The question was at which biaxial strain in the (11-20) plane Mg3ZnO4 (P3m1) would have a strain normal to the plane of −1.46 %, to within 0.30 %. Calculations with PET-OMAD-S in UPET 0.3.1 were used to answer it. The only settings at which runs could be carried out were -3, -1.5, +1.5 and +3 %.

A first run was made at −1.5 %. It gave 1.65 %. At this point the value was too high. From physics, a crystal that is stretched in a plane usually gets thinner across it. Following this, +1.5 % was run next and gave −1.48 %. At +1.5 % the value was −1.48 %, which met the target. The search took two runs. From an interpolation between the runs, exactly −1.46 % would be reached at about +1.48 %.